Which of the crystals that contain calcium has the effective hole mass I was after

I searched 11 crystals that contain calcium for an effective hole mass of 0.68 mₑ, with a tolerance of 0.07 mₑ, calculating one candidate at a time with PBE in Quantum ESPRESSO 7.5. From earlier calculations I already had the band gap of each candidate:

| candidate | band gap (eV) |
|---|---|
| BaCaYPO6 (F-43m) | 4.35 |
| Ca2PI (R-3m) | 1.69 |
| Sr2CaTi2O7 (I4mm) | 1.87 |
| Ca8ZnCdO10 (R-3m) | 2.58 |
| CaPbF4 (R-3m) | 4.75 |
| Ca2SbPO6 (Fm-3m) | 2.05 |
| CaHClO (P6_3mc) | 5.28 |
| SrCaTiO4 (I4mm) | 1.95 |
| CaSc2TiO6 (R3) | 3.43 |
| CaCO3 (R-3c) | 5.06 |
| CaSc2HfO6 (R3) | 4.49 |

I chose the next candidate using a trend from earlier results: for crystals that contain calcium, a larger band gap mostly means a larger effective hole mass.

First I calculated CaSc2HfO6 and got 2.21 mₑ.

Since the value is too high, the next choice is Ca8ZnCdO10, whose band gap is smaller at 2.58 eV. The result is 1.20 mₑ.

With the value too high, the next candidate is Sr2CaTi2O7, with a smaller band gap (1.87 eV). It yields 1.37 mₑ.

That result for Sr2CaTi2O7 goes against the trend, so the band gap alone doesn't decide it. I continued from this point. Since the value is too high, the next choice is Ca2PI, whose band gap is smaller at 1.69 eV. The result is 0.69 mₑ.

That matches 0.68 mₑ, so this is the crystal I was after, found in four runs.